The task was to determine the pressure that brings the change in volume per atom of CF4 (C2/c) to −20.7 % within 0.7 %. I used r2SCAN+D3(BJ) in the unnamed code for this. Please keep in mind that the runs are restricted to 2, 4, 6 and 8 GPa.

The first run, at 2 GPa, gave −14.1 %. With the extreme setting of the first run giving too high a result, every remaining candidate lay on a single side of it. Of these, 6 GPa was tried next, and the calculation returned −24.2 %. On a straight line through the two latest runs, the target falls at about 4.6 GPa. The run at 4 GPa, the closest available, gave −20.2 %. With this result the target is met within the tolerance, after three runs.